Finding the biaxial strain in the (11-20) plane that gives In2AsN (R3m) a chosen mean nearest-neighbour distance

Goal: a mean nearest-neighbour distance of 2.3220 Å for In2AsN (R3m), within 0.0006 Å, by choosing the biaxial strain in the (11-20) plane. Method: PBE, run in VASP 6.6.1. Only the settings -0.5, 0, +0.5 and +1 % are open to us.

The search starts at +0.5 %, which gives 2.3249 Å. At this point the value is too high. A known fact helps here: stretching a crystal usually moves its atoms apart. It points the search toward -0.5 %. The value for -0.5 % is 2.3160 Å. Fitting a straight line to the last two runs gives about +0.17 %. So the next run is at 0 %. It gives 2.3221 Å. This meets the target within the tolerance. The search took three runs.

The runs above are summarized in the table below. They appear in the order in which they were made.

| strain (%) | mean nearest-neighbour distance (Å) |
|---|---|
| 0.5 | 2.3249 |
| -0.5 | 2.3160 |
| 0 | 2.3221 |